The volume per atom of HfPbO3 (R3m) as a function of biaxial strain in the (0001) plane

The aim is to find the biaxial strain in the (0001) plane that brings the volume per atom of HfPbO3 (R3m) to 14.61 Å³, within 0.03 Å³. Each run is a PBE calculation in VASP 6.6.1. For reference, the available settings are -1, 0, +1 and +2 %, and no others.

A first run is made at +1 %. The result is 14.78 Å³.

So far the result is too high, and stretching a crystal usually gives it more volume. The search therefore continues with 0 %, and the value becomes 14.61 Å³.

That is close enough to the target of 14.61 Å³, and the search stops here.